Goal: among 9 crystals of space group P4/mmm, find one whose minimum direct gap is 3.38 eV, allowing 0.08 eV either way. We run r2SCAN+rVV10 in VASP for one candidate at a time. All geometries were relaxed with LDA beforehand. The table below gives the mean atomic mass of each candidate, which is known beforehand.

| candidate | mean atomic mass (u) |
|---|---|
| BaSrZr2O6 | 50.34 |
| RbNaPb2Cl6 | 73.56 |
| NbInPb2O6 | 71.81 |
| RbNaPb2I6 | 128.43 |
| Ba2ZrTiO6 | 50.97 |
| La2ScAlO6 | 44.58 |
| CsPbBr2Cl | 107.07 |
| La2YScO6 | 50.77 |
| Pb2SeS | 131.36 |

To choose among the candidates, we lean on earlier results for crystals of space group P4/mmm. In those, a higher mean atomic mass mostly came with a smaller minimum direct gap. The first candidate is La2YScO6, and its minimum direct gap comes out as 2.22 eV. Since that falls short, we go for a lower mean atomic mass. La2ScAlO6, with a mean atomic mass of 44.58 u, gives 3.38 eV. The result falls inside the tolerance, so this crystal is the one we were after.